Target: band gap of 2.070 eV (tolerance 0.200 eV). Candidates: 9 crystals that contain aluminium. Method: HSE06@PBE, GPAW, one candidate per run. Crystal structures were relaxed with LDA before these calculations. The candidates and their known mean atomic mass:

| candidate | structure | mean atomic mass (u) |
|---|---|---|
| AlGaIn6N8 | P3m1 | 56.1 |
| AlGaIn2O6 | Cm | 42.2 |
| TaAlSi2O8 | I-4m2 | 32.7 |
| InAlN2 | Pmc2_1 | 42.5 |
| AlGaO3 | C2/m | 28.9 |
| LiAlTe2 | R-3m | 72.3 |
| NbAlO4 | Cmmm | 30.6 |
| Al2Ga3InN6 | Cm | 38.5 |
| AlGa6InAs8 | I-42m | 72.5 |

For crystals that contain aluminium, earlier results indicate that the band gap is mostly smaller where the mean atomic mass is higher. Candidates are selected accordingly. First calculated: Al2Ga3InN6, with a band gap of 3.248 eV. Above target. A candidate with a higher mean atomic mass is taken: AlGaIn6N8, mean atomic mass = 56.1 u, giving 1.417 eV. Since the value is below the target, InAlN2 is chosen for its lower mean atomic mass (42.5 u). Result: 2.616 eV. Status: no match. Expected mean atomic mass range, from the results so far and the search rule: 42.5 u to 56.1 u. Untried candidates in that range: none. Closest result: InAlN2, with 2.616 eV.